The aim is to find the pressure that brings the mean nearest-neighbour distance of HfTiN2 (Pmmn) to 2.178 Å, within 0.001 Å. This is done by a sequence of calculations with PET-MAD-S 1.6 in UPET 0.3.1. The settings open to calculation are restricted to 0, 1.5, 3 and 4.5 GPa.

The search is begun at 1.5 GPa, where 2.173 Å is obtained. The value obtained so far is too low. Since pressure usually brings the atoms closer together, the next run is made at 0 GPa, which gives 2.178 Å. The tolerance is thereby met, and no further runs are needed.